Which of 15 films with (110) faces that contain antimony has a surface energy of 1.68 J/m², within 0.05 J/m²? To answer this, the surface energy is calculated for one candidate at a time with r2SCAN in the unnamed code. Each candidate's mean nearest-neighbour distance, from earlier calculations, appears in the table below.

| candidate | crystal structure | film | mean nearest-neighbour distance (Å) |
|---|---|---|---|
| In2SbAs(110) | I-42d | 11.2 Å | 2.68 |
| MnRhSb(110) | half-Heusler | 10.6 Å | 2.58 |
| Ti2GaPt2Sb(110) | I-42d | 4.3 Å | 2.51 |
| Sr2MgSb2(110) | Cmc2_1 | 9.2 Å | 2.96 |
| Mg2SbN3(110) | Cmc2_1 | 15.4 Å | 1.99 |
| Li2PtSb(110) | F-43m | 4.5 Å | 2.59 |
| ScPdSb(110) | half-Heusler | 8.9 Å | 2.66 |
| GaSb(110) | zinc blende | 17.1 Å | 2.64 |
| YPtSb(110) | half-Heusler | 13.9 Å | 2.78 |
| AuSbTe(110) | C2/c | 8.4 Å | 2.70 |
| GaAlSb2(110) | I-42d | 4.3 Å | 2.61 |
| NbRuSb(110) | half-Heusler | 4.4 Å | 2.45 |
| BeSnSb2(110) | I-42d | 6.4 Å | 2.51 |
| Hf2InPt2Sb(110) | I-42d | 4.5 Å | 2.62 |
| InAu3Sb2(110) | I4/mmm | 11.2 Å | 2.76 |

Guided by earlier results for films with (110) faces that contain antimony, in which a larger mean nearest-neighbour distance mostly came with a lower surface energy, the search picks its candidates accordingly.

The first candidate is AuSbTe(110), with a calculated surface energy of 0.18 J/m². The value is below the target. Moving to a smaller mean nearest-neighbour distance, the search turns to Mg2SbN3(110) (1.99 Å), which gives 1.76 J/m². This is too high, so a crystal with a larger mean nearest-neighbour distance comes next: NbRuSb(110), whose mean nearest-neighbour distance is 2.45 Å. It gives 1.86 J/m². The result for NbRuSb(110) moved away from the target, against the rule of thumb, so the mean nearest-neighbour distance is not all that determines the outcome. The search continues. Because the last result is too high, Ti2GaPt2Sb(110) is chosen next for its larger mean nearest-neighbour distance, 2.51 Å. It yields 1.70 J/m². With this value inside the tolerance, the search is complete after four runs.